The goal: among 10 crystals of two elements, find a Debye temperature of 194.4 K. Within 10.0 K is fine. The Debye temperature comes from PBEsol, run in GPAW, candidate by candidate. Earlier calculations gave the volume per atom for every candidate. The table lists them.

```
candidate    structure  volume per atom (Å³)
TaMo         CsCl type                  16.3
HgTe          wurtzite                  34.5
AgMo3       Cu3Au type                  15.4
SiSn          wurtzite                  26.9
MgAg         CsCl type                  17.7
LaCu         CsCl type                  23.2
Tl2Te5            I4/m                  33.4
SrCo2      cubic Laves                  16.5
MoN2          P6_3/mmc                   9.3
MgPd            P4/mmm                  15.5
```

We look at earlier results for crystals of two elements. Those with a larger volume per atom mostly show a lower Debye temperature. So we choose with that in mind. The first run is TaMo, and it gives 333.6 K. Above target. Next is LaCu, whose volume per atom is larger, at 23.2 Å³. We get 187.9 K. This crystal fits. The search ends here.